Finding the biaxial strain in the (001) plane that gives Ta3N5 (Cmcm) a target mean nearest-neighbour distance

At which biaxial strain in the (001) plane does the mean nearest-neighbour distance of Ta3N5 (Cmcm) reach 2.0305 Å, within 0.0020 Å? You answer this with PBE calculations in VASP. You can run the calculation only at -1.6, -0.8, 0, +0.8 and +1.6 %.

You start at 0 % and obtain 2.0083 Å. The current value is too low. From physics we know that stretching a crystal usually moves its atoms apart, so +0.8 % is the sensible next choice. It yields 2.0187 Å. A linear estimate from the last two runs points to about +1.71 %. You take the closest setting, +1.6 %, and get 2.0295 Å. With this result the search is complete.